## Crystals of space group R3m with a desired minimum direct gap

MS2 calculations in VASP 6.6.1, one candidate at a time, are used to find which of 15 crystals of space group R3m reaches a minimum direct gap of 2.718 eV within 0.100 eV. Each candidate's mean atomic mass is available beforehand:

```
candidate   mean atomic mass (u)
Al2AsP                      40.0
ZnTe                        96.5
ZnS                         48.7
Y2ScAl2N5                   34.7
AlInP2                      50.9
ZnBeS2                      34.6
KNbO3                       36.0
InAlN2                      42.5
GaInN2                      53.1
Tl3AsSe3                   132.1
YGaN2                       46.7
AlBAs2                      46.9
ScAl2Ga2N5                  30.8
GaInCdO4                    51.6
AlGaAsP                     50.7
```

For crystals of space group R3m, earlier results link a higher mean atomic mass mostly to a smaller minimum direct gap. This guides the selection. The first candidate, InAlN2, gives 0.863 eV. To raise the result, the next candidate has a lower mean atomic mass: ScAl2Ga2N5 at 30.8 u, yielding 2.671 eV. This crystal fulfils the requirement, and the search is complete after two runs.